## Finding a crystal with a given formation energy among crystals that contain titanium

Exercise: which of 10 crystals that contain titanium has a formation energy of -0.653 eV/atom, within 0.100 eV/atom? The formation energy is calculated with PBEsol in the unnamed plane-wave code, one candidate at a time. From earlier calculations, each candidate has a known mean nearest-neighbour distance. The table gives them.

| candidate | structure | mean nearest-neighbour distance (Å) |
|---|---|---|
| TiAl | C2/m | 2.741 |
| TiAg | P-3m1 | 2.803 |
| TiGe | R-3m | 2.722 |
| TiFePb2O6 | P4/mmm | 2.065 |
| Ba2ZrTiO6 | Pmm2 | 2.131 |
| Ti3Al2RuN2 | P3m1 | 2.229 |
| TiTa3Si8 | C222 | 2.535 |
| Ti2RuMo | P4/mmm | 2.662 |
| Sr2TiSnO6 | P4/mmm | 2.127 |
| HfTi2NbPb4O12 | Amm2 | 2.034 |

To choose, we look at earlier results for crystals that contain titanium. There, a higher formation energy mostly goes with a larger mean nearest-neighbour distance. Start with Ti3Al2RuN2. Its formation energy is -0.927 eV/atom. The value falls short of the target. Next is TiTa3Si8, with a larger mean nearest-neighbour distance, namely 2.535 Å. The calculation gives -0.588 eV/atom. The search ends here, since this crystal is the one we looked for.